A series of PBEsol calculations in Quantum ESPRESSO was undertaken to establish the biaxial strain in the (100) plane at which the density of states near the Fermi level of Al4Ni4CuIr (Cm) lies within 0.009 states/eV per atom of 0.386 states/eV per atom. Only the settings -3, -1.5, 0, +1.5 and +3 % are open to calculation in the present work.

The initial run was made at +3 % and produced 0.530 states/eV per atom. The first run used the setting at one end of the range, and its value came out too high. That leaves only the settings on one side, so +1.5 % is tried next. It gives 0.492 states/eV per atom. A linear estimate from the last two results places the target at about -2.7 %. The run was made at -3 %, the closest setting available, and yielded 0.348 states/eV per atom. On a straight-line estimate through the last two results, the target lies at about -1.8 %. The next run was therefore made at -1.5 %, the nearest possible setting, and gave 0.384 states/eV per atom. This lies within the tolerance of the target, and the search is concluded after four runs.